**Searching among crystals that contain nickel for a prescribed maximum zone-centre phonon frequency without LO shift**

Which of 14 crystals that contain nickel attains a maximum zone-centre phonon frequency without LO shift of 245 cm⁻¹, within a tolerance of 9 cm⁻¹? Candidates are calculated in turn, at the PBE level in VASP.

Previous calculations provide the mean nearest-neighbour distance for all of the candidates. These values are given below.

```
candidate      structure  mean nearest-neighbour distance (Å)
MnNiF4              Cmmm                                 2.05
GaNi2As           Pmc2_1                                 2.36
NiRuSi4           P4/mmm                                 2.37
ZnInNiAs            P3m1                                 2.49
FeCo2Ni             Cmmm                                 2.49
ScNiBi      half-Heusler                                 2.71
AlNi3              Fm-3m                                 2.46
NiCu2Sn            F-43m                                 2.63
TiNiSn      half-Heusler                                 2.58
InNi2Sn          Heusler                                 2.75
FeNi2Mo           P4/mmm                                 2.54
Zr2NiPtSi4            Pm                                 2.53
AlNiCu              Imm2                                 2.51
Ti2NiPtSi2        Pmc2_1                                 2.43
```

The choice is guided by earlier results for crystals that contain nickel, in which the maximum zone-centre phonon frequency without LO shift is mostly lower where the mean nearest-neighbour distance is larger. The first candidate is AlNi3, whose maximum zone-centre phonon frequency without LO shift comes out at 317 cm⁻¹. As the result exceeds the target, the next candidate should have a larger mean nearest-neighbour distance. NiCu2Sn, with 2.63 Å, yields 195 cm⁻¹. This is too low, so a crystal with a smaller mean nearest-neighbour distance is taken next: Zr2NiPtSi4, whose mean nearest-neighbour distance is 2.53 Å. It gives 369 cm⁻¹. A linear estimate places the target at a mean nearest-neighbour distance of about 2.60 Å, and the remaining candidate nearest to it is TiNiSn, whose mean nearest-neighbour distance is 2.58 Å. Its result is 242 cm⁻¹. This is the crystal that was sought, and the search ends after four runs.